At which pressure does the maximum zone-centre phonon frequency without LO shift of Ga2TeS2 (I4_1md) reach 396.5 cm⁻¹, within 2.0 cm⁻¹? We answer this with PET-OMat-S+D3(BJ) calculations in UPET. Only the settings 0, 1, 2 and 4 GPa are available for runs.

A first run at 0 GPa gives 378.6 cm⁻¹. The first result, taken at an end of the range, was too low. That leaves settings on one side only, so we go on with 2 GPa, which yields 396.7 cm⁻¹. This is within the tolerance, so the search stops here.